## The band gap of SiC (R3m) and the strain along [1-100] under uniaxial stress that delivers it

Calculations with LDA, run in VASP, are used to find the strain along [1-100] under uniaxial stress that brings the band gap of SiC (R3m) to 1.65 eV, allowing 0.02 eV either way. Only certain settings are open to the calculations here, namely -3, -2, -1 and 0 %.

The first run, at 0 %, gives 1.93 eV. The search began at an extreme setting, and the result came out too high. That leaves settings on one side only. Trying -2 % next gives 1.64 eV. Close enough to the target of 1.65 eV, that result ends the search.